Here the aim is to adjust the strain along [100] under uniaxial stress until the density of Fe5Ni2Pt3 (P4/mmm) comes within 0.007 g/cm³ of 12.944 g/cm³. Each run is a calculation with PBEsol in GPAW 26.7.0. Only the settings -0.75, 0, +0.75 and +1.5 % are available for the calculations.

At 0 %, the calculated value is 13.030 g/cm³. The value so far is too high. We know that stretching a crystal usually lowers its density, so the next setting to try is +1.5 %. It gives 12.940 g/cm³. This lies within the tolerance, and we stop the search at this point.